**Determination of the share of Sb replaced by Bi that yields a target mean nearest-neighbour distance in V3Sb2 (R-3m)**

This section determines the share of Sb replaced by Bi at which the mean nearest-neighbour distance of V3Sb2 (R-3m) equals 2.6532 Å to within 0.0010 Å, using r2SCAN calculations in VASP. The available runs are restricted to 0, 25, 50, 75 and 100 %, and no intermediate settings can be computed.

Starting at 100 %, the calculation returns 2.6837 Å. The search began at an extreme of the available settings. The value obtained there was too high, which leaves only settings on one side. Of these, 50 % is taken next and gives 2.6810 Å. The last step went in the right direction but not far enough. The next run, at 25 %, further along, gives 2.6686 Å. The last step was in the correct direction but too small. A further step to 0 % yields 2.6537 Å. Since this is within the tolerance, the search terminates here, having required four runs.

The runs described above are listed below in the order in which they were performed.

```
share replaced (%)	mean nearest-neighbour distance (Å)
100	2.6837
50	2.6810
25	2.6686
0	2.6537
```